Which of the films with (001) faces that contain oxygen reaches a wanted electron affinity

Here I try to find, out of 10 films with (001) faces that contain oxygen, one whose electron affinity is 2.42 eV within 0.10 eV. Each candidate is calculated separately with PBE in SIESTA 5.4.2. The calculations start from structures previously relaxed with PBEsol. The band gap of each candidate is known from earlier calculations and is listed below.

| candidate | crystal structure | film | band gap (eV) |
|---|---|---|---|
| Zn3W3S4O8(001) | – | 7 Å, S at the surface | 1.893 |
| Al2O3(001) | C2/m | 16.4 Å | 2.897 |
| CaMoO4(001) | I4_1/a | 11.3 Å | 3.210 |
| TaNO(001) | C2/m | 6.4 Å | 1.889 |
| KAgSiO3(001) | C2/c | 10.0 Å | 2.232 |
| WPbO4(001) | I4_1/a | 6.0 Å | 2.632 |
| SnSO(001) | P2_13 | 8.6 Å | 0.710 |
| ZrHfO4(001) | P2_1 | 15.6 Å | 3.290 |
| ZnSnO3(001) | C2/m | 22.6 Å | 1.704 |
| TiO2(001) | I4_1/amd | 7.2 Å | 1.556 |

My choice was guided by earlier results for films with (001) faces that contain oxygen. In these, a larger band gap mostly comes with a smaller electron affinity.

For KAgSiO3(001), the first candidate, I get 1.54 eV. That is too low, so I take a crystal with a smaller band gap next: ZnSnO3(001), with 1.704 eV. It gives 5.82 eV. A linear estimate gives a band gap of about 2.123 eV. The nearest remaining candidate is Zn3W3S4O8(001) with 1.893 eV, and its result is 4.89 eV. I am ending the search without a match. From the results so far and the rule that guided the search, the crystal I want should have a band gap between 1.893 eV and 2.232 eV, but none of the untried candidates falls in that range. The closest result was that of KAgSiO3(001), at 1.54 eV.